The task is to find the biaxial strain in the (001) plane at which the minimum direct gap of BaTe (rock salt) reaches 1.862 eV, within 0.007 eV. This is determined by calculations with PBEsol in FLEUR. Settings other than -2, -1, 0, +1 and +2 % cannot be run.

A first calculation at 0 % yields 1.823 eV. The value is too low, and the direction of change is not yet known, so a second run is made at +1 %, giving 1.841 eV.

A straight line through the last two points meets the target at about +2.2 %, so the next run is at +2 %, the nearest available setting. It gives 1.858 eV. This is within the tolerance, and the search ends.